MACE-MPA-0 calculations in MACE, done one candidate at a time, are used to find which of 13 crystals that contain tin has a mean nearest-neighbour distance within 0.0400 Å of 2.2563 Å. Each candidate is listed with its mean atomic mass, which is known beforehand.

| candidate | structure | mean atomic mass (u) |
|---|---|---|
| SrSnP | P4/nmm | 79.10 |
| ZnGeSnO4 | Pmma | 45.82 |
| Ni3Ag3Sn2 | P-4m2 | 92.14 |
| Sc2Sn2O7 | Fd-3m | 39.94 |
| HfSn3Se8 | I-42m | 97.20 |
| VWSn2S8 | C2/m | 60.72 |
| ZnSnBiP | Pmm2 | 106.01 |
| BaSnO3 | I4/mcm | 60.81 |
| SnBi2Te4 | I-4m2 | 149.58 |
| Cu3Ag3Sn2 | P-6m2 | 93.96 |
| BaNaSnBiO6 | F-43m | 58.40 |
| Sc2CdSnO6 | P-6m2 | 41.70 |
| Li2LaSn | Heusler | 67.88 |

The choice is guided by earlier results for crystals that contain tin, in which a higher mean atomic mass mostly goes with a larger mean nearest-neighbour distance. The first candidate is SnBi2Te4, and its mean nearest-neighbour distance comes out as 3.1250 Å. Because the last result is too high, the next choice is SrSnP, a crystal with a lower mean atomic mass (79.10 u). It gives 2.6604 Å. Since the result is above the target, the next candidate should have a lower mean atomic mass. We choose ZnGeSnO4 (45.82 u), which gives 2.0671 Å. We next take BaNaSnBiO6, whose mean atomic mass of 58.40 u is closest to the linear estimate of 56.43 u from the last two results. It gives 2.2556 Å. With this result inside the tolerance, the search stops here, after four runs.